### Screening tin-doped crystals for a chosen substitution energy

The aim was to find, among 10 tin-doped crystals, one whose substitution energy is 1.20 eV to within 0.20 eV. I used PBEsol in the unnamed code and calculated one candidate at a time.

For each candidate, the change in volume per atom is already known from earlier calculations. I collect these values in the following table.

| candidate | crystal structure | defect | change in volume (%) |
|---|---|---|---|
| PdSe2 | Pa-3 | Sn-doped, cell of 24 atoms | 4.370 |
| Mg4Ag3Au | Im-3m | Sn-doped, cell of 32 atoms | 1.000 |
| Ga2AgAsSe2 | I-4m2 | Sn-doped, cell of 30 atoms | 2.053 |
| CaAl2O4 | P2_1/m | Sn-doped, cell of 28 atoms | 5.596 |
| LiAlO2 | P4_12_12 | Sn-doped, cell of 32 atoms | 4.344 |
| In2O3 | R-3c | Sn-doped, cell of 40 atoms | 0.612 |
| NiSb | NiAs type | Sn-doped, cell of 32 atoms | −0.157 |
| Al6Ge5 | R-3c | Sn-doped, cell of 44 atoms | 1.215 |
| MgTa2O6 | P4_2/mnm | Sn-doped, cell of 36 atoms | 0.865 |
| AlPt3 | Cu3Au type | Sn-doped, cell of 32 atoms | 1.345 |

Among tin-doped crystals, earlier results show that those with a larger change in volume per atom mostly have a higher substitution energy. I used this to guide the choice.

I started with Sn-doped Mg4Ag3Au, which gives 0.42 eV. That is too low, so I turned next to a crystal with a larger change in volume per atom: Sn-doped AlPt3, whose change in volume per atom is 1.345 %. It gives 1.24 eV. This crystal meets the target of 1.20 eV, and I ended the search here.